Calculations with PW91 in VASP, one candidate at a time, are to find which of 11 crystals that contain aluminium has a bulk modulus of 174.72 GPa within 8.00 GPa. Earlier calculations supply the mean nearest-neighbour distance of the candidates, which the table below collects.

```json
[
  {"candidate": "AlN (rock salt)", "mean nearest-neighbour distance (Å)": 2.03},
  {"candidate": "AlB2N3 (I-4m2)", "mean nearest-neighbour distance (Å)": 1.65},
  {"candidate": "AlCo (CsCl type)", "mean nearest-neighbour distance (Å)": 2.47},
  {"candidate": "AlN (P6_3/mmc)", "mean nearest-neighbour distance (Å)": 1.91},
  {"candidate": "AlGa2As3 (I-4m2)", "mean nearest-neighbour distance (Å)": 2.48},
  {"candidate": "AlNi (CsCl type)", "mean nearest-neighbour distance (Å)": 2.50},
  {"candidate": "AlGa2Sb3 (I-4m2)", "mean nearest-neighbour distance (Å)": 2.69},
  {"candidate": "AlFe (CsCl type)", "mean nearest-neighbour distance (Å)": 2.49},
  {"candidate": "AlAs (zinc blende)", "mean nearest-neighbour distance (Å)": 2.48},
  {"candidate": "AlB2As3 (I-4m2)", "mean nearest-neighbour distance (Å)": 2.18},
  {"candidate": "AlN (wurtzite)", "mean nearest-neighbour distance (Å)": 1.90}
]
```

Among crystals that contain aluminium, a larger mean nearest-neighbour distance has mostly come with a lower bulk modulus in earlier results, which guides the selection.

1. The calculation for AlN (rock salt), taken first, yields 252.94 GPa.
2. Since the result lies above the target, the next candidate should have a larger mean nearest-neighbour distance. The choice is AlCo (2.47 Å), giving 180.71 GPa.

The crystal sought is thus found, its value meeting the target of 174.72 GPa within the tolerance.